We look for the share of La replaced by Y that gives LaIO (P4/nmm) a density of 6.05 g/cm³, within 0.03 g/cm³, using PBE+D3(BJ) calculations in the unnamed plane-wave code. The available runs cover 0, 25, 50, 75 and 100 % and nothing in between.

We start at 25 % and obtain 5.91 g/cm³. This falls short of the target, but with only one result the direction is unclear. A second run at 0 % gives 6.06 g/cm³. This result falls inside the tolerance, and the search stops here.